**Screening of crystals of space group R-3m for a chosen effective electron mass**

Which of 8 crystals of space group R-3m comes to an effective electron mass of 0.388 mₑ, within 0.020 mₑ? Calculations with r2SCAN+rVV10 in VASP, made one candidate at a time, answer this.

I list below the band gap of the candidates, as known from earlier calculations.

| candidate | band gap (eV) |
|---|---|
| ScGaN2 | 1.83 |
| ScAlN2 | 1.13 |
| SnPbCl4 | 2.46 |
| LiYTe2 | 1.26 |
| GaInN2 | 1.07 |
| LiYS2 | 2.29 |
| NaCuBr2 | 1.83 |
| ScInN2 | 2.25 |

Earlier results show a tendency among crystals of space group R-3m: a larger band gap mostly goes with a larger effective electron mass. This served as a guide for the choice.

A first calculation for GaInN2 gave 0.256 mₑ.

The value was too low. LiYTe2 has a larger band gap (1.26 eV) and gave 0.393 mₑ.

That places the crystal within the tolerance, and the search among the candidates ended there.